SiS2 (I-42d): finding the strain along [100] under uniaxial stress for a given minimum direct gap

We seek the strain along [100] under uniaxial stress at which SiS2 (I-42d) has a minimum direct gap of 2.826 eV (tolerance 0.009 eV). The minimum direct gap is calculated with PBEsol, using VASP 6.6.1. Restrict the search to -4.5, -3, -1.5 and 0 %, since these are the only settings at which runs can be carried out.

The first run, at 0 %, gives 3.006 eV.
The first run, at the outermost setting, gave a value that is too high. With that, the search can only move in one direction. Next comes -3 %, with a result of 2.879 eV.
A straight line through the two latest results meets the target near -4.3 %, so the next run is at -4.5 %: 2.820 eV.
This is within the tolerance of the target, so the search ends here.